Finding a suitable density among crystals of space group Pm-3m

This example shows how to search 17 crystals of space group Pm-3m for a density of 11.02 g/cm³, to within 0.30 g/cm³, by calculating the density of one candidate at a time with PBE in VASP. For every candidate we already know the mean atomic mass, as shown in the following table.

```
candidate  mean atomic mass (u)
Hf5C3                       116
Pr4O                        116
NbRu3C                       82
Sr3CuOs                     103
Ba2C3                        62
Mg3TiN                       27
Y4Pb3                       140
LaSc3S                       61
ScTa3Os                     156
Ti3H2                        29
GaCo3Pb                      91
Ta4Ge3                      135
C3BrN                        26
Ru4Si3                       70
Hg2Se3                      128
Sc6WS                        61
IrRu3Si                     105
```

For crystals of space group Pm-3m, earlier results suggest that the density is mostly higher where the mean atomic mass is higher. This is our guide in choosing the next candidate.

We start with GaCo3Pb, whose density comes out as 7.09 g/cm³. That is too low, so we pick a crystal with a higher mean atomic mass: Y4Pb3, whose mean atomic mass is 140 u. It gives 6.77 g/cm³. The result for Y4Pb3 has moved away from the target, against the rule of thumb, so mean atomic mass is not all that counts. We carry on with the search. Since the value is too low, we look for a higher mean atomic mass. ScTa3Os has 156 u, and its result is 11.10 g/cm³. That falls within the tolerance, so the search among the crystals is complete.